## Finding the strain along [100] under uniaxial stress that sets the minimum direct gap of Y3Al2GaIn2N8 (Cm)

Which strain along [100] under uniaxial stress brings the minimum direct gap of Y3Al2GaIn2N8 (Cm) to 1.343 eV within 0.008 eV? Runs with PBEsol in VASP 6.6.1 answer this. Calculations exist for -2.4, -1.2, 0, +1.2 and +2.4 % and for no other settings.

We start at 0 %. The result is 1.444 eV. This is too high. One run does not show which way to go, so we try -2.4 %. It gives 1.510 eV. A straight line through the last two runs reaches the target near +3.7 %. The closest available setting is +2.4 %, which gives 1.343 eV. This is within the tolerance, so the search ends.